# Volume per atom of ZnCdO2 (P3m1) as a function of strain along [1-100] under uniaxial stress

We search for the strain along [1-100] under uniaxial stress that brings the volume per atom of ZnCdO2 (P3m1) to 14.555 Å³ within 0.004 Å³, using MACE-MPA-0 in MACE 0.3.16. We can run calculations only at -1, -0.5, 0, +0.5 and +1 %.

The first run, at +0.5 %, gives 14.622 Å³. The current result is too high, and stretching a crystal usually gives it more volume. The search therefore tries 0 % next and obtains 14.600 Å³.

A linear estimate from the last two results points to roughly −1.02 %, so the next run goes to −1 %, the closest available setting, and returns 14.556 Å³. That result meets the tolerance, and the search ends after three runs.